For MgS (wurtzite), the thickness of a film with (10-10) faces is sought that gives a mean nearest-neighbour distance of 2.356 Å, with a tolerance of 0.002 Å. All runs use r2SCAN in GPAW 26.7.0. Only the settings 3.5, 7, 10.5 and 13.9 Å are available for the calculations.

Run 1, at 7 Å, gives 2.364 Å. Too high. To learn which direction lowers it, the next run is at 13.9 Å, which gives 2.404 Å. The result moved away from the target, so the direction is reversed and 3.5 Å is tried, yielding 2.355 Å. This meets the target of 2.356 Å within the tolerance, and the search stops here.